## Crystals that contain indium: selection by volume per atom

The aim is to find, among 11 crystals that contain indium, one with a volume per atom of 12.733 Å³ to within 0.500 Å³. Candidates are calculated one after another using vdW-DF-C09 in SIESTA 5.4.2.

For all candidates, the mean atomic mass is known already, as listed here.

```
candidate           mean atomic mass (u)
InCuAu2 (P4/mmm)                  143.08
InAlN2 (P-4m2)                     42.45
AlInTeSe2 (R3m)                    85.47
YInAu2 (Heusler)                  149.42
Ga3InAs4 (P-43m)                   77.96
In2Ni3Bi2 (C2/m)                  117.67
ScAlIn2O6 (R3)                     39.76
Sc3In (Cu3Au type)                 62.42
InAg7AuBi (Pm)                    127.59
LuScIn2N4 (P2/m)                   63.20
Al3In3P2N4 (Cm)                    45.28
```

Among crystals that contain indium, a higher mean atomic mass has mostly gone with a larger volume per atom in earlier results. The choice of candidate follows this. Calculation begins with InCuAu2, which gives 16.927 Å³. The value is above the target. Moving to a lower mean atomic mass, the search turns to InAg7AuBi (127.59 u), which gives 19.342 Å³. For InAg7AuBi, the result departs from the target instead of approaching it, so the mean atomic mass alone does not decide the outcome. The search goes on. Since the result exceeds the target, the next candidate is LuScIn2N4, with a lower mean atomic mass of 63.20 u. Its result is 12.534 Å³. That crystal meets the target of 12.733 Å³, and the search stops here.